Using revPBE in Quantum ESPRESSO, I looked for the pressure that brings the lattice parameter a of AlPd (CsCl type) to 3.0270 Å, to within 0.0050 Å. Keep in mind that we can run it at 0, 5, 10 and 20 GPa, and at no other setting.

Starting at 0 GPa, the result was 3.0901 Å.

The value so far is too high. Since pressure usually shortens the lattice parameters, the next setting belongs on the side that corrects this, so I tried 5 GPa, which gives 3.0580 Å.

Drawing a straight line through the last two results puts the target at roughly 9.8 GPa. The closest setting I could use was 10 GPa, and it gave 3.0301 Å.

That meets the target within the tolerance, so there was no need to go further. In all, the search used three runs.